The aim is the biaxial strain in the (001) plane at which GeBr4 (P-43m) has a minimum direct gap of 3.040 eV (tolerance 0.009 eV). Runs were done with LAK in VASP. All calculations use structures relaxed previously with r2SCAN+D3(BJ). Only 0, +1.5, +3 and +4.5 % can be run, and nothing in between.

First run, at 0 %: 2.986 eV. Too low at the extreme setting means the remaining settings are all on one side. The next run uses +3 % and returns 3.099 eV. Fitting a line through the last two results puts the target near +1.4 %. I ran the nearest setting, +1.5 %: 3.042 eV. That is within the tolerance of the target, so the search stops here after three runs.